## Locating a target lattice parameter c for AlAgTe2 (I-42d) by scanning the share of Te replaced by Se

This work finds, by PET-MAD-S 1.6+D3(BJ) calculations with UPET, the share of Te replaced by Se for which the lattice parameter c of AlAgTe2 (I-42d) equals 11.30 Å to within 0.06 Å. We considered exclusively the values 0, 50, 75 and 100 %.

A first calculation at 0 % returns 11.97 Å. An initial calculation at the limit of the range gave a value above the target. Only settings in one direction are therefore left, and 50 % follows with 11.42 Å. The last step went the right way but not far enough, so 75 % is next. It gives 11.12 Å. Although the target of 11.30 Å falls between the results for 50 % and 75 %, neither neighbouring setting is within the tolerance. The nearest result, 11.42 Å, comes from 50 %. Interpolating linearly gives an estimate of about 60 %.